This record addresses the following question: at which biaxial strain in the (001) plane does the density of Ga3SbAs2 (Imm2) reach 5.210 g/cm³, within 0.009 g/cm³? The answer is determined by calculations with PET-OMat-S in UPET. The search is restricted to the computed settings, namely -1.5, -0.75, 0, +0.75 and +1.5 %.

The first run, at +0.75 %, gives 5.119 g/cm³.
As stretching a crystal usually lowers its density, and the value obtained so far was too low, the search continued with −0.75 %. The result was 5.207 g/cm³.
The result is close enough to 5.210 g/cm³, so no further runs are needed. The search took two runs.